Crystals that contain cobalt screened by density of states near the Fermi level

This experiment searches 13 crystals that contain cobalt for a density of states near the Fermi level of 1.270 states/eV per atom, with a tolerance of 0.040 states/eV per atom. The density of states near the Fermi level of each candidate is obtained separately with LDA in Quantum ESPRESSO. No relaxation was performed at this stage. The structures had already been relaxed with PBE.

Below is the known mean atomic mass of every candidate.

```
candidate,structure,mean atomic mass (u)
Mn2CoPd,P4/mmm,68.8
CoIrRuSi6,Imm2,57.9
MnCoB2,Amm2,33.9
CoRu3Si4,Pm,59.3
Co2Ir,I4/mmm,103.4
CoNiMo4,R-3m,83.6
YCoCuP2,I-4m2,54.7
AlCoCu,half-Heusler,49.8
CoNiRuSi6,Imm2,43.0
CoCuC2,Amm2,36.6
CoNiCu2,P3m1,61.2
VCo2Si6,P-3m1,37.5
Co5Ir,Amm2,81.1
```

Within crystals that contain cobalt, the mean atomic mass and the density of states near the Fermi level have so far tended to rise together, those with a higher mean atomic mass mostly having a higher density of states near the Fermi level. This informs the selection. The first candidate is Mn2CoPd, and its density of states near the Fermi level comes out at 0.536 states/eV per atom. Too low. Moving to a higher mean atomic mass, the search takes Co2Ir, whose mean atomic mass is 103.4 u, and obtains 1.433 states/eV per atom. Since the value lies above the target, CoNiMo4 is chosen for its lower mean atomic mass of 83.6 u. Its result is 1.283 states/eV per atom. This crystal is therefore the one sought, and no further candidates are examined.